Density of crystals of space group P6/mmm: locating a target value

Task: find, among 13 crystals of space group P6/mmm, a crystal whose density is 5.4 g/cm³ (tolerance 0.3 g/cm³). Method: r2SCAN, program: unnamed code, one candidate per run. Known in advance for every candidate: the mean atomic mass.

```
candidate  mean atomic mass (u)
Zr2B                       64.4
GaGe2                      71.7
Hg3S                      158.5
ZrCo3B2                    48.3
TiH                        24.4
KCl                        37.3
S                          32.1
ScSi2                      33.7
Re                        186.2
AlFe2                      46.2
Cd2Ru                     108.6
FeGe                       64.2
Mg                         24.3
```

Within crystals of space group P6/mmm, earlier results show that candidates with a higher mean atomic mass mostly have a higher density. The next candidate is chosen accordingly.

First candidate: KCl, with 1.8 g/cm³. Since the value is below the target, we move to a higher mean atomic mass and take GaGe2, whose mean atomic mass is 71.7 u. The result is 5.5 g/cm³. The result is within the tolerance, so this is the crystal that was looked for.